Among 9 crystals of space group R3m, the one with a Debye temperature of 257 K, within 4 K, is sought. The Debye temperature is calculated for one candidate at a time with MACE-MPA-0 in MACE. The candidates are listed below together with their mean nearest-neighbour distance, taken from earlier calculations.

```
candidate   mean nearest-neighbour distance (Å)
EuTlSeS                                   2.993
Ga5SbAs4                                  2.499
Zr2AuIrSn2                                2.734
HfSnO3                                    2.086
Mn2NiPdSb2                                2.581
YSc2Al2Sb5                                2.905
ZrMoSiN                                   2.289
Al5B2As5P2                                2.296
HfTiWC                                    2.344
```

Earlier results for crystals of space group R3m show that those with a larger mean nearest-neighbour distance mostly have a lower Debye temperature. This was used to guide the choice of candidates.

For ZrMoSiN, the first candidate, the Debye temperature is calculated to be 319 K. A crystal with a larger mean nearest-neighbour distance is required because the result lies above the target. Mn2NiPdSb2, with a mean nearest-neighbour distance of 2.581 Å, is calculated next and gives 274 K. The straight line through the latest two results reaches the target near a mean nearest-neighbour distance of 2.691 Å. Zr2AuIrSn2, whose mean nearest-neighbour distance of 2.734 Å is the closest of the remaining candidates, is calculated next and gives 259 K. As this value lies within the tolerance of the target, the search among the crystals was concluded with this candidate.